Among 10 crystals that contain barium, a crystal with a degree of spin polarisation near the Fermi level of 79 % is sought, with a tolerance of 2 %. Each candidate is calculated in turn, using LDA in Quantum ESPRESSO. For all candidates, the mean atomic mass is known in advance. It is listed in the following table.

| candidate | structure | mean atomic mass (u) |
|---|---|---|
| Ba2GaFeO4F2 | I4/mmm | 50.2 |
| BaRu2PbO6 | Imm2 | 64.3 |
| BaCaRu2O6 | Imm2 | 47.6 |
| BaFeO3 | cubic perovskite | 48.2 |
| BaSrRu2O6 | P4/mmm | 52.3 |
| BaCaVO4 | I4mm | 41.8 |
| BaSrRu2O6 | Imm2 | 52.3 |
| Ba2FeCoO6 | Fm-3m | 48.5 |
| Ba2TaFeO6 | P4/mmm | 60.7 |
| BaYFeCuO5 | P4mm | 47.3 |

Earlier results for crystals that contain barium point to a relation between mean atomic mass and degree of spin polarisation near the Fermi level. A higher mean atomic mass mostly comes with a lower degree of spin polarisation near the Fermi level. The search is guided by this relation.

The search starts with BaYFeCuO5, which gives 18 %.

Being below the target, this calls for a candidate with a lower mean atomic mass. BaCaVO4, at 41.8 u, gives 80 %.

This value is within the tolerance. The search thus ends after two runs with this crystal.